Using VASP 6.6.1 and PBEsol, a series of runs was performed on Mg2Si (antifluorite) to locate the share of Si replaced by Ge at which its transverse speed of sound equals 4.84 km/s within 0.05 km/s. Only the following settings can be computed: 0, 25, 50 and 75 %.

The value obtained at 75 %, the starting point, is 3.89 km/s.

The value from the first run, taken at an end of the range, was too low. Since the search cannot go further in that direction, it proceeds to 25 %, where the value is 4.38 km/s.

Continuing beyond the last setting to 0 % gives 4.83 km/s, as the previous step had not gone far enough.

The result is within the tolerance, so no further runs are needed. The search required three runs in total.